Among 8 cerium-doped crystals, the one with a change in volume per atom of 5.0 % is to be found, to within 0.2 %. The candidates are calculated one at a time in VASP with r2SCAN.

Earlier calculations have provided the distance to the site's neighbours of all candidates. They are collected in the following table.

```
candidate  crystal structure                      defect  mean distance to neighbours (Å)
Al2O3                   R-3c  Ce-doped, cell of 40 atoms                           2.3061
W                        bcc  Ce-doped, cell of 32 atoms                           2.7825
LaSn3             Cu3Au type  Ce-doped, cell of 32 atoms                           3.3510
HfO2                P4_2/nmc  Ce-doped, cell of 24 atoms                           2.2537
Si5GeN8                   Cc  Ce-doped, cell of 28 atoms                           2.1736
Si3N4                  Fd-3m  Ce-doped, cell of 28 atoms                           2.1924
Sn3N4                  Fd-3m  Ce-doped, cell of 28 atoms                           2.3197
Ge3As4                 I-43d  Ce-doped, cell of 28 atoms                           2.8841
```

Earlier results for cerium-doped crystals show that those with a larger distance to the site's neighbours mostly have a smaller change in volume per atom. This is used to guide the choice of the next candidate. The search is started with Ce-doped LaSn3. Its change in volume per atom comes out as -0.8 %. The result lies below the target. For this reason Ce-doped Sn3N4 is taken next, as its distance to the site's neighbours is smaller (2.3197 Å). A value of 2.5 % is obtained. The value is too low. The next candidate is therefore Ce-doped Si5GeN8, whose distance to the site's neighbours of 2.1736 Å is smaller, and 5.1 % is found for it. With this crystal the target is reached, so no further candidates need to be calculated.